# Finding the isotropic strain that gives BeS (zinc blende) the wanted volume per atom

Which isotropic strain gives BeS (zinc blende) a volume per atom of 15.88 Å³, within 0.10 Å³? Calculations with PBE in the unnamed code will tell us. Before guessing, remember that the setting can only be -2.31, -0.66, 0, +1.41 and +2.97 %, because those are the runs we are able to do.

At 0 %, the first calculation comes out at 14.49 Å³.

With the value too low, and given that a stretched lattice has more volume per atom, the next setting to try is +1.41 %. It gives 15.11 Å³.

A linear estimate from the last two runs points to about +3.16 %. Taking the nearest available setting, +2.97 %, we get 15.82 Å³.

Close enough to 15.88 Å³, and the search ends after three runs.